Target: a lattice parameter c of 11.513 Å (tolerance 0.030 Å) for Al2TeS (Fmmm), to be reached by adjusting the pressure. Method r2SCAN, code VASP. Runs are possible at 0, 1, 2 and 3 GPa only.

A first calculation at 0 GPa yields 11.738 Å. The current value is too high. Since pressure usually shortens the lattice parameters, the next run uses 1 GPa, which gives 11.526 Å. This is within the tolerance, and the search ends after two runs.